Out of 10 crystals of space group Pm, we want the one with a minimum direct gap of 2.3 eV, within 0.1 eV. Candidates are calculated in turn with PBEsol, using Quantum ESPRESSO 7.5.

For each candidate, the mean nearest-neighbour distance is already known from earlier calculations, as listed here.

| candidate | mean nearest-neighbour distance (Å) |
|---|---|
| LiNbAlSbO6 | 1.89 |
| HfGe2N4 | 1.87 |
| KAgH2O2 | 1.46 |
| Al2Ga2SbAs3 | 2.48 |
| AlGa4In3N8 | 1.96 |
| Cs2PNO6 | 1.70 |
| Sc4GaInN6 | 2.20 |
| Be3CdO4 | 1.66 |
| Si2GeSnO8 | 1.83 |
| Zr2SiN4 | 1.89 |

We can use what is known for crystals of space group Pm. In earlier results, those with a larger mean nearest-neighbour distance mostly had a smaller minimum direct gap, so that is how we pick. Starting with Sc4GaInN6, we get 1.0 eV. Too low. We move to a smaller mean nearest-neighbour distance and take Si2GeSnO8, with 1.83 Å, which gives 2.3 eV. The search stops with this crystal, since it is the one we were looking for.